Calculations with PBEsol in Quantum ESPRESSO were made, one candidate at a time, to find which of 9 crystals of space group Immm that contain cobalt reached a degree of spin polarisation near the Fermi level of 37 %, within 2 %. The search made use of the mean atomic mass, known for every candidate, as listed in the following table.

| candidate | mean atomic mass (u) |
|---|---|
| Co2Ni5 | 59 |
| Mn2CoO3 | 36 |
| Co2NiCu2 | 61 |
| AlCo2Ir | 84 |
| Co2Cu3 | 62 |
| Co2Pd | 75 |
| Mn2FeCo | 56 |
| MnFe2Co | 56 |
| Co2Ni3 | 59 |

Among crystals of space group Immm that contain cobalt, earlier results had shown that a higher mean atomic mass was mostly accompanied by a higher degree of spin polarisation near the Fermi level. I used this to choose the next candidate. Starting with Co2Pd, the degree of spin polarisation near the Fermi level was found to be 75 %. To bring the value down, the search moved to a lower mean atomic mass: Mn2FeCo, with 56 u, gave 38 %. The search therefore ended with this crystal, which came within the tolerance of the target.